# Finding the biaxial strain in the (0001) plane at which SiO2 (P3_221) attains a target minimum direct gap

To find the biaxial strain in the (0001) plane that gives SiO2 (P3_221) a minimum direct gap of 7.93 eV within 0.01 eV, I ran a series of HSEsol calculations with VASP 6.6.1. I took the structures from an earlier relaxation with PBEsol. I could run the calculations only at the following settings: -4.5, -3, -1.5 and 0 %.

At 0 %, the first calculation yielded 7.87 eV.

At the extreme setting used first, the result came out too low. This left settings on one side only, and the following run, at −3 %, gave 7.98 eV.

A straight line through the last two runs reaches the target at about −1.6 %. The nearest available setting is −1.5 %, and it gave 7.93 eV.

Since this value lies within the tolerance, no further runs were needed, and the search took three runs in total.